**Sr2TiSnO6 (Fm-3m): adjusting biaxial strain in the (001) plane to obtain a required in-plane stress**

At which biaxial strain in the (001) plane does the in-plane stress of Sr2TiSnO6 (Fm-3m) reach 5.472 GPa, within 0.600 GPa? This is determined here through rigid-ion Morse calculations in LAMMPS 22 Jul 2025. The runs were restricted to -2, -1, +1 and +2 %, and no other settings can be evaluated.

A first calculation is made at +1 %, with the result 2.685 GPa.

At this stage the result is too low. It is known that more stretching needs more tensile stress. The search therefore moves to +2 %, where the value is 5.097 GPa. This meets the target within the tolerance. The search concludes after two runs.